Search among crystals that contain aluminium for a target mean nearest-neighbour distance

The aim was to find, among 12 crystals that contain aluminium, one whose mean nearest-neighbour distance is 2.446 Å to within 0.030 Å. I used PBE in VASP 6.6.1 and calculated one candidate at a time. For all candidates, the mean atomic mass was known beforehand. It is listed here.

```
candidate   structure  mean atomic mass (u)
Ti2AlCu          Pmmm                    47
LuYAl2O6         Pmma                    41
Al4SbAsP2        Pmm2                    46
AlCl3            P321                    33
BaHfAl2O6         R32                    47
Zn2AlAg         F-43m                    66
Al2GaSb3           Cm                    81
Sc4AlGa3N8        P-4                    33
AlCu3          P4/mmm                    54
AlCoNi             Cm                    48
Al2GaSb2As       Imm2                    74
Al3Ga2BSb6       P3m1                    80
```

For crystals that contain aluminium, earlier results indicate that a higher mean atomic mass mostly goes with a larger mean nearest-neighbour distance, and I chose the candidates with this in mind.

1. A first run for Al2GaSb3 gives 2.694 Å.
2. Too high, so I looked for a lower mean atomic mass and took Zn2AlAg (66 u). The result is 2.769 Å.
3. Against the rule of thumb, Zn2AlAg took the result further from the target. The mean atomic mass alone does not decide the outcome, and the search goes on. Since the result is too high, the next candidate has a lower mean atomic mass. I chose Ti2AlCu (47 u), which gives 2.658 Å.
4. That is too high, so I turned next to a crystal with a lower mean atomic mass: AlCl3, whose mean atomic mass is 33 u. It gives 2.356 Å.
5. That is too low, so I turned next to a crystal with a higher mean atomic mass: LuYAl2O6, whose mean atomic mass is 41 u. It gives 1.965 Å.
6. Here the result for LuYAl2O6 went against the rule of thumb, away from the target. Since the mean atomic mass does not settle it, the search continues. Since the result is too low, the next candidate has a higher mean atomic mass. I chose Al4SbAsP2 (46 u), which gives 2.453 Å.

I therefore take this crystal as the answer to the search, after six runs in total.